Using PBE in GPAW, we search for the pressure at which the change in volume per atom of InTe (rock salt) lies within 0.300 % of -2.483 %. Runs are available only at 1, 2, 3 and 4 GPa, and no intermediate settings may be used.

The first run, at 4 GPa, gives -7.676 %. The value from the first run, made at an extreme setting, is too low. Because no setting lies further out on that side, the search must turn toward the others, and the next run, with 3 GPa, gives -6.087 %. From a linear estimate through the last two runs, the target should lie near 0.7 GPa. The closest setting on offer is 1 GPa, which gives -2.306 %. The result is within the tolerance of the target, so we stop here, having made three runs.

The following table brings the runs together in the order in which they were made, so the steps of the exercise can be followed at a glance.

```
pressure (GPa)  change in volume (%)
4                             -7.676
3                             -6.087
1                             -2.306
```